Which of 15 crystals of three elements has a density of 6.6 g/cm³, to within 0.2 g/cm³? The density is obtained candidate by candidate from PBE calculations in VASP 6.6.1.

The mean atomic mass of each candidate is already known and is listed below.

```
candidate	mean atomic mass (u)
SiGe8C (Imm2)	62
Y2Si2O7 (C2/m)	31
Ge2Sn5C3 (P3m1)	77
ZrHf2S6 (P-3m1)	71
La2Ti2O7 (Cmc2_1)	44
Sc2SeN (P4/mmm)	46
HfBrCl (P4/nmm)	98
MgPb2Se3 (P-3m1)	113
Zn5Ni4Ag (P4/mmm)	67
Si3Ge4Sn (Amm2)	62
LaNbSe4 (I4_1/a)	91
PbSbO2 (P6_3/mmc)	90
TiNbAl6 (Cmmm)	38
K3NaTe2 (P-4m2)	66
Cd3SeS2 (I4/mmm)	80
```

In earlier work on crystals of three elements, crystals with a higher mean atomic mass were mostly found to have a higher density. The search uses this tendency to select candidates.

Calculated first, SiGe8C has a density of 4.9 g/cm³. Since the result is too low, PbSbO2 is chosen next for its higher mean atomic mass (90 u). Its calculation yields 7.7 g/cm³. A linear estimate from the last two results puts the target near a mean atomic mass of 79 u. The nearest remaining candidate is Cd3SeS2, at 80 u, which yields 6.1 g/cm³. The search ended without a match. The results so far and the rule that guided the search place the wanted crystal at a mean atomic mass between 80 u and 90 u, but none of the untried candidates lies in that range. The closest result was that of Cd3SeS2, at 6.1 g/cm³.